# Finding the share of Se replaced by Te that gives Cd4SeS3 (P3m1) the wanted mean nearest-neighbour distance

The question is at which share of Se replaced by Te the mean nearest-neighbour distance of Cd4SeS3 (P3m1) reaches 2.5414 Å, within 0.0010 Å. We answer it with Stillinger-Weber calculations in LAMMPS. Runs exist for 0, 33.3, 66.7 and 100 %. Those are the only settings we can pick from.

So first we try 0 %. That gives 2.5347 Å. So the opening run was at the edge of the range, and it gave too low a value. There is no room to go further out, which means every remaining candidate is on one side. We take 66.7 % next and get 2.5475 Å. A linear estimate from the last two points puts the target near 35 %. So we go to 33.3 %, the closest available setting, and get 2.5413 Å. So the result falls within the tolerance, and the search is finished after three runs.

To keep track, the table below lists every run so far in the order it was carried out.

| share replaced (%) | mean nearest-neighbour distance (Å) |
|---|---|
| 0 | 2.5347 |
| 66.7 | 2.5475 |
| 33.3 | 2.5413 |